### Finding the strain along [100] under uniaxial stress that gives Pb2BrClF2 (P4mm) a target transverse strain

We look for the strain along [100] under uniaxial stress that brings the transverse strain of Pb2BrClF2 (P4mm) to 1.6 %, allowing a deviation of 0.2 %. Each run uses PBE in the unnamed code. We are restricted to runs at -3, -1.5, +1.5 and +3 %.

At +3 %, the first calculation gives -1.4 %.

The value so far is too low. Since a crystal that is stretched in one direction usually shrinks across it, the next setting to try is +1.5 %, which gives -0.7 %.

A linear estimate based on the last two runs gives about -3.4 %. Running at the nearest setting, -3 %, yields 1.6 %.

This meets the target of 1.6 % within the tolerance, and the search ends.